Among 8 crystals that contain lead, I searched for the one whose maximum zone-centre phonon frequency without LO shift is 568 cm⁻¹, with a tolerance of 20 cm⁻¹. I calculated the maximum zone-centre phonon frequency without LO shift for each candidate in turn using SevenNet-0 in SevenNet.

For each candidate, the mean nearest-neighbour distance is known from earlier calculations, as shown in the following table.

```
candidate   structure  mean nearest-neighbour distance (Å)
HfZn2PbO6          R3                                2.044
Si5Ge2PbC4       P3m1                                2.005
Mg3PbF8         Pm-3m                                2.252
HgPbSeS          Pmm2                                2.705
ZnPbSe2          R-3m                                2.821
Sr2HfPbO6        Amm2                                2.190
HfPb4O6          R-3c                                2.271
V10Si3Pb3       P-62m                                2.474
```

Among crystals that contain lead, a larger mean nearest-neighbour distance mostly goes with a lower maximum zone-centre phonon frequency without LO shift, according to earlier results. This helped me decide which candidate to try. The first candidate I calculated was HfZn2PbO6, and its maximum zone-centre phonon frequency without LO shift came out as 641 cm⁻¹. This was too high, so I chose a crystal with a larger mean nearest-neighbour distance next: Sr2HfPbO6, whose mean nearest-neighbour distance is 2.190 Å. It gave 725 cm⁻¹. The result for Sr2HfPbO6 moved away from the target, against the rule of thumb, so the mean nearest-neighbour distance is clearly not all that matters. I continued the search anyway. Since the result was above the target, I moved to a larger mean nearest-neighbour distance and tried V10Si3Pb3 (2.474 Å), which gave 413 cm⁻¹. A linear estimate from the last two results pointed to a mean nearest-neighbour distance of about 2.333 Å. I picked HfPb4O6, with 2.271 Å, as the closest remaining crystal and obtained 569 cm⁻¹. That meets the target of 568 cm⁻¹ within the tolerance, so this is the crystal I wanted, found after four runs.